Task: find the pressure that brings the lattice parameter a of TlPbI3 (cubic perovskite) to 6.05 Å. The result may deviate by 0.02 Å. We compute with MS2 in GPAW. Only the following settings can be computed: 0, 2, 4 and 6 GPa.

The first run is at 0 GPa. It gives 6.23 Å. The value so far is too high. We know that pressure usually shortens the lattice parameters. The next setting is therefore 4 GPa. It gives 5.92 Å. Draw a straight line through the last two points. It meets the target near 2.3 GPa. At 2 GPa, the closest setting, we get 6.05 Å. The result is close enough to 6.05 Å. No further run is needed.